Pressure needed for the target density of Y (hcp)

The task is to find the pressure giving Y (hcp) a density of 4.958 g/cm³, to within 0.070 g/cm³. Runs are done with r2SCAN in GPAW 26.7.0. The available settings are limited to 0, 2, 4 and 8 GPa.

The first result, at 0 GPa, is 4.404 g/cm³. The value so far is too low. Since pressure raises the density, the next run used 2 GPa, which gave 4.612 g/cm³.

A linear estimate from the last two runs puts the target near 5.3 GPa. We run at 4 GPa, the closest available setting, and get 4.803 g/cm³. Still short of the target after a step in the right direction. The next run, at 8 GPa, gives 5.156 g/cm³. No setting meets the target. 4 GPa and 8 GPa are neighbours and bracket 4.958 g/cm³, yet both miss the tolerance. Closest: 4 GPa, at 4.803 g/cm³. Linear interpolation places the target near 5.8 GPa.